At what biaxial strain in the (010) plane does TaNb3O8 (Pmmm) reach a density of 6.494 g/cm³, to within 0.010 g/cm³? Calculations with SevenNet-0 in SevenNet 0.13.0 can settle this. You can't pick an arbitrary value here. Runs are possible only at -1, 0, +1 and +2 %.

The first run, at 0 %, gives 6.679 g/cm³. The value so far is too high. Since stretching a crystal usually lowers its density, the next setting to try is +2 %, and that gives 6.489 g/cm³. That is within the tolerance, so the search stops here.